The target is a work function of 3.743 eV ± 0.010 eV for TiAl4 (R-3m). The required thickness of a film with (11-20) faces is found from PBEsol runs in VASP. All crystal structures had been relaxed with PBE prior to these calculations. The accessible settings are restricted to 4.4, 5.9, 7.3 and 8.8 Å.

The first run, at 4.4 Å, gives 4.014 eV. The first run, at an extreme setting, gave a value too high, so only settings on one side remain. 7.3 Å is next and gives 3.811 eV.

The direction is right, the step too small. At 8.8 Å, further on, the result is 3.749 eV. This meets the target of 3.743 eV within tolerance, ending the search after three runs.